Which share of Bi replaced by Sn gives PdBi2 (C2/m) the wanted lattice parameter a

At which share of Bi replaced by Sn does the lattice parameter a of PdBi2 (C2/m) reach 12.822 Å, within 0.005 Å? We answer this with r2SCAN calculations in the unnamed code. Only the settings 0, 4.17, 6.25 and 12.5 % are available for runs.

The search begins at 0 %, with a result of 12.867 Å. The first run uses a setting at the end of the available range and gives a value that is too high. Only settings on one side remain, so the next run uses 4.17 %, which gives 12.822 Å. That is within the tolerance, which ends the search after two runs.